The question is which of 10 films with (010) faces has an electron affinity of 4.041 eV, within 0.100 eV. I calculated the electron affinity for one candidate at a time, with HSE06@PBE in GPAW. Before these calculations, the structures were relaxed with r2SCAN.

Earlier calculations give the band gap of each candidate. Here they are:

| candidate | crystal structure | film | band gap (eV) |
|---|---|---|---|
| Al2Ga2AsP3(010) | Cm | 7.9 Å | 1.982 |
| CaCl2(010) | Pnnm | 9.7 Å | 6.749 |
| HfO2(010) | P2_1/c | 7.7 Å | 3.406 |
| MgZn2Se3(010) | Imm2 | 18.3 Å | 2.860 |
| ZrHfO4(010) | Pc | 10.1 Å | 5.260 |
| MgCd2S3(010) | Imm2 | 6.1 Å | 3.150 |
| GaIn2P3(010) | Imm2 | 6.1 Å | 1.258 |
| CaF2(010) | Pmc2_1 | 8.3 Å | 7.970 |
| Al2In3As3P2(010) | Cm | 4.1 Å | 2.478 |
| Sr3P4(010) | Fdd2 | 4.3 Å | 2.031 |

Among films with (010) faces, a larger band gap mostly goes with a smaller electron affinity. That is what earlier results show. It guided my choice here. Al2In3As3P2(010) came first. Its electron affinity is 3.378 eV. The value is too low. Next came GaIn2P3(010), with a smaller band gap of 1.258 eV. That gives 4.187 eV. The last two results, on a straight line, reach the target at a band gap near 1.478 eV. Among the candidates left, Al2Ga2AsP3(010) is nearest with 1.982 eV. It comes out at 3.906 eV. The short answer is that the search found nothing. In total it took three runs. Based on what we computed and on the search rule, the band gap we need lies between 1.258 eV and 1.982 eV. I went through the candidates we had not tried yet. None of them has a band gap in that range. The best we got was 3.906 eV, for Al2Ga2AsP3(010).